### Biaxial strain in the (100) plane required for a target strain normal to the plane in HfO2 (P4_2/nmc)

The question was at which biaxial strain in the (100) plane the strain normal to the plane of HfO2 (P4_2/nmc) reached −0.782 %, within 0.200 %. It was answered with HSE06 calculations in VASP 6.6.1. Runs were available for -2.4, -1.2, +1.2 and +2.4 %, and only for these.

The search began at −2.4 %, which gave 1.888 %. The value so far was too high. Because a crystal that is stretched in a plane usually gets thinner across it, the next run used −1.2 %, which gave 0.931 %.

A linear estimate from the last two runs put the target at about +0.9 %. The run was made at +1.2 %, the closest setting available, and gave −0.906 %. This was within the tolerance, and the search ended after three runs.